Goal: which of 10 films with (0001) faces has a band gap of 4.104 eV, within 0.200 eV? Band gap calculated one candidate at a time, with r2SCAN+rVV10 in the unnamed plane-wave code.

Each candidate already has a calculated mean nearest-neighbour distance. The values are below.

```json
[
  {"candidate": "ZrFe6Ge4(0001)", "crystal structure": "R-3m", "film": "6.6 Å", "mean nearest-neighbour distance (Å)": 2.5752},
  {"candidate": "Al4CoIr2(0001)", "crystal structure": "R-3m", "film": "6.6 Å", "mean nearest-neighbour distance (Å)": 2.4680},
  {"candidate": "Co3Si(0001)", "crystal structure": "P6_3/mmc", "film": "5.9 Å", "mean nearest-neighbour distance (Å)": 2.3765},
  {"candidate": "MgNiO3(0001)", "crystal structure": "R-3", "film": "13.5 Å", "mean nearest-neighbour distance (Å)": 1.8753},
  {"candidate": "LiNbO3(0001)", "crystal structure": "R-3", "film": "14.2 Å", "mean nearest-neighbour distance (Å)": 1.9175},
  {"candidate": "HfNi3(0001)", "crystal structure": "R-3m", "film": "19.0 Å", "mean nearest-neighbour distance (Å)": 2.5147},
  {"candidate": "MgTiO3(0001)", "crystal structure": "R-3", "film": "18.5 Å", "mean nearest-neighbour distance (Å)": 1.8916},
  {"candidate": "Cu3Ge(0001)", "crystal structure": "P6_3/mmc", "film": "12.5 Å", "mean nearest-neighbour distance (Å)": 2.5508},
  {"candidate": "Y2O3(0001)", "crystal structure": "R-3c", "film": "10.1 Å", "mean nearest-neighbour distance (Å)": 2.1648},
  {"candidate": "ScInO3(0001)", "crystal structure": "R-3", "film": "18.9 Å", "mean nearest-neighbour distance (Å)": 2.0632}
]
```

We pick using a trend seen before in films with (0001) faces. Those with a larger mean nearest-neighbour distance mostly have a smaller band gap. The trend is not assumed beyond films with (0001) faces.

Began with Cu3Ge(0001), which gives 0.000 eV. This is below the target, so a crystal with a smaller mean nearest-neighbour distance is next: MgTiO3(0001), with 1.8916 Å. It gives 4.029 eV. This crystal is the one we wanted. Search done after two runs.